A prescribed uniaxial stress for Sc3InN4 (P4/mmm) and the strain along [100] under uniaxial stress required to reach it

It is asked at which strain along [100] under uniaxial stress the uniaxial stress of Sc3InN4 (P4/mmm) reaches -3.5 GPa, within 0.7 GPa. The question is answered by calculations with PET-MAD-S 1.6 in UPET. The settings open to calculation are restricted to -2, -1, +1 and +2 %.

The search is begun at -2 %, where -7.6 GPa is obtained.

Because the current result is too low and more stretching needs more tensile stress, the search proceeds to +1 %. The value found there is 3.4 GPa.

A linear estimate from the last two runs places the target at about -0.9 %. The run is therefore made at -1 %, the nearest available setting, and yields -3.7 GPa.

The deviation from the target of -3.5 GPa is within the tolerance, so the search stops here, after three runs in all.

The complete set of runs discussed above is given in the table that follows, arranged in the order of execution.

```
strain (%)	uniaxial stress (GPa)
-2	-7.6
1	3.4
-1	-3.7
```